**The biaxial strain in the (0001) plane required for a chosen volume per atom in GaAlAs2 (R3m)**

We want the biaxial strain in the (0001) plane at which GaAlAs2 (R3m) has a volume per atom of 23.59 Å³, to within 0.05 Å³. The runs use PET-MAD-S 1.6 in UPET. The available settings are -1, 0, +1 and +2 %. There are no runs at any other setting.

First run, at 0 %: 22.87 Å³. We know that stretching a crystal usually gives it more volume. With the current value too low, that points to +2 %, and the run there gives 23.59 Å³. That is within the tolerance, so the search stops here.